We want to find, among 11 crystals that contain oxygen, one whose density is 7.45 g/cm³ to within 0.10 g/cm³. Each candidate is calculated in turn with SevenNet-l3i5 in SevenNet.

We already have the mean atomic mass for all candidates, and it is listed here.

```
candidate       structure  mean atomic mass (u)
ScTaO4              I-4m2                  48.3
Ba2RuPbO6          P4/mmm                  67.9
KLiTa2O6             Cmmm                  50.4
CaZn3O4              P3m1                  37.5
LuScAlBiO6             R3                  55.2
KAs4IO6            P6/mmm                  46.8
SrCa3Al6O13           R3m                  25.1
Ba2SrZr2Nb2O12       R-3m                  48.6
LiLaTi4Pb2O12      I4/mmm                  47.2
HfTiSn2O6            Amm2                  56.0
Sr2RuBiO6            C2/m                  58.1
```

For crystals that contain oxygen, earlier results suggest that the mean atomic mass and the density mostly rise together, so those with a higher mean atomic mass tend to have a higher density. This guides the choice.

The search begins with CaZn3O4, at 4.56 g/cm³.

Because the result is too low, we choose HfTiSn2O6 next, whose mean atomic mass of 56.0 u is higher. Its value is 6.65 g/cm³.

The linear estimate from the last two results is a mean atomic mass of about 63.1 u, so we take Ba2RuPbO6, whose mean atomic mass of 67.9 u is nearest among those left. It gives 7.47 g/cm³.

With 7.47 g/cm³, Ba2RuPbO6 meets the target of 7.45 g/cm³, and the search ends after three runs.